For LaYAl2O6 (R32), we look for the biaxial strain in the (0001) plane that brings the maximum zone-centre phonon frequency without LO shift to 771.7 cm⁻¹, within 2.0 cm⁻¹. Each setting is calculated with PBEsol, using VASP. Only the following settings can be run: -2.4, -1.6, -0.8 and 0 %.

We start at -1.6 % and obtain 787.0 cm⁻¹. Too high. One run alone does not tell which way to move, so a second run follows at -2.4 %, giving 803.6 cm⁻¹. A linear estimate through the two latest runs points to about -0.86 %. Taking the nearest setting, -0.8 %, we obtain 770.7 cm⁻¹. This is within the tolerance, so the search stops here.